Which of 15 crystals of space group Pm has a longitudinal speed of sound of 1.8 km/s within 0.2 km/s? Longitudinal speed of sound is calculated one candidate at a time with PET-MAD-S 1.6 in UPET 0.3.1.

Earlier calculations give the volume per atom of each candidate:

<table>
<tr><th>candidate</th><th>volume per atom (Å³)</th></tr>
<tr><td>Al3GaP4</td><td>20.52</td></tr>
<tr><td>In4SbAs2P</td><td>29.19</td></tr>
<tr><td>Bi4Se3SI4</td><td>34.39</td></tr>
<tr><td>Y2ScAl2In3N8</td><td>11.81</td></tr>
<tr><td>Pt4SiSn3</td><td>18.46</td></tr>
<tr><td>NbV2CN2</td><td>10.36</td></tr>
<tr><td>ScAlGa2N4</td><td>11.85</td></tr>
<tr><td>Zn6Be4Te6Se3S</td><td>23.56</td></tr>
<tr><td>In2AsP</td><td>27.03</td></tr>
<tr><td>HfTi7Si8</td><td>15.10</td></tr>
<tr><td>Pd4SiGe3</td><td>15.87</td></tr>
<tr><td>Ga5In3C6</td><td>14.51</td></tr>
<tr><td>GaAuAsP</td><td>21.85</td></tr>
<tr><td>Ga2Tl2SeS3</td><td>24.25</td></tr>
<tr><td>TaNbAsP</td><td>16.65</td></tr>
</table>

Earlier results for crystals of space group Pm show that a larger volume per atom mostly goes with a lower longitudinal speed of sound. This guides the choice of candidates.

Starting with HfTi7Si8: longitudinal speed of sound 7.2 km/s.

The value is above the target, so the next candidate has a larger volume per atom. This is Bi4Se3SI4 (34.39 Å³), which gives 1.8 km/s.

This crystal is the one looked for, and the search ends here.